This exercise finds the share of S replaced by Se giving TaCu3S4 (P-43m) a density of 5.837 g/cm³, within 0.070 g/cm³. All runs are PBEsol calculations in VASP. The choice of settings is limited to 0, 25, 50, 75 and 100 %.

The first run, at 0 %, gives 5.166 g/cm³. The first result, taken at an end of the range, was too low. This leaves only one direction open. Running with 25 % gives 5.530 g/cm³. The linear estimate from the last two runs is about 46 %. We use the closest setting, 50 %, and get 5.870 g/cm³. The deviation from the target of 5.837 g/cm³ is within the tolerance, so no further runs are needed.